The biaxial strain in the (100) plane at which TaWN2 (Pmm2) reaches the wanted density

I looked for the biaxial strain in the (100) plane at which TaWN2 (Pmm2) has a density of 15.225 g/cm³, within 0.070 g/cm³. The runs used rev-vdW-DF2 in CP2K. The calculations can only be done at -3, -1.5, 0, +1.5 and +3 %, so those are the values to pick from.

I began with a run at 0 %. It came out at 15.592 g/cm³. The value is too high. From physics, stretching a crystal usually lowers its density. So the next run uses +1.5 %. The result is 15.254 g/cm³. This lies within the tolerance of the target. The search took two runs.